The biaxial strain in the (110) plane is sought at which GaN (zinc blende) has a mean nearest-neighbour distance of 1.9760 Å (tolerance 0.0020 Å). Runs are done with PET-OMat-S in UPET. Runs can only be made at the following settings: -2.4, -1.2, 0, +1.2 and +2.4 %.

At -1.2 %, the first calculation yields 1.9528 Å. Status: the value is too low. It is known that stretching a crystal usually moves its atoms apart. Setting +1.2 % lies on the side this indicates, and its result is 1.9759 Å. That meets the target of 1.9760 Å within the set tolerance, so no further runs are needed.